### Finding the biaxial strain in the (0001) plane that gives HfS2 (CdI2 type) a target volume per atom

Here the goal is a volume per atom of 20.3 Å³ for HfS2 (CdI2 type), to within 0.1 Å³, by adjusting the biaxial strain in the (0001) plane. I did the calculations with LDA in GPAW. Runs are only possible at -3.6, -2.4, -1.2 and 0 %, so I'll stick to those.

My first run was at 0 %, which gives 20.7 Å³. The current value is too high. I went to −1.2 % because stretching a crystal usually gives it more volume, and that run returned 20.3 Å³. That falls inside the tolerance, and the search took two runs in total.